### Mean nearest-neighbour distance among crystals that contain hafnium

Here the target is a mean nearest-neighbour distance of 2.17 Å, within 0.04 Å. There are 12 crystals that contain hafnium to choose from. We work through them one at a time with MACE-MPA-0 in MACE 0.3.16.

The table below gives the known mean atomic mass of each candidate.

<table>
<tr><th>candidate</th><th>structure</th><th>mean atomic mass (u)</th></tr>
<tr><td>LiHf2AlO6</td><td>P4/mmm</td><td>49</td></tr>
<tr><td>Hf3V3C4</td><td>P3m1</td><td>74</td></tr>
<tr><td>Zr2HfSe6</td><td>Immm</td><td>93</td></tr>
<tr><td>HfNb</td><td>C2/m</td><td>136</td></tr>
<tr><td>ZrHfSi4</td><td>Amm2</td><td>64</td></tr>
<tr><td>HfTiSi2O8</td><td>P3</td><td>34</td></tr>
<tr><td>HfCd3</td><td>I4/mmm</td><td>129</td></tr>
<tr><td>ZrHfTi2O8</td><td>P-4m2</td><td>41</td></tr>
<tr><td>La4HfTi3O14</td><td>R-3m</td><td>50</td></tr>
<tr><td>HfCrCN</td><td>Cm</td><td>64</td></tr>
<tr><td>Mg14HfSn</td><td>Amm2</td><td>40</td></tr>
<tr><td>ZrHf2WN4</td><td>P3m1</td><td>86</td></tr>
</table>

Earlier results for crystals that contain hafnium show a pattern. Those with a higher mean atomic mass mostly have a larger mean nearest-neighbour distance. This guides our choice.

1. First up is ZrHf2WN4, with a result of 2.24 Å.
2. A lower mean atomic mass should bring the value down. So we try Hf3V3C4, at 74 u. The result is 2.14 Å.

That matches 2.17 Å. The search ends after two runs.